We looked for the biaxial strain in the (100) plane at which the mean nearest-neighbour distance of Zn5HgTe6 (Cm) comes to 2.601 Å, allowing a tolerance of 0.002 Å. Each run used PET-MAD-S 1.6+D3(BJ) in UPET. Bear in mind that we can only look at -3, -2, -1 and 0 %, since those are the settings for which runs can be done here.

A first calculation at 0 % yields 2.640 Å.

The value so far is too high. Since stretching a crystal usually moves its atoms apart, the next setting to try is −2 %, which gives 2.612 Å.

From the last two runs, a linear estimate places the target at about −2.8 %. At −3 %, the closest available setting, the result is 2.600 Å.

This is within the tolerance of the target, so the search stops here after three runs.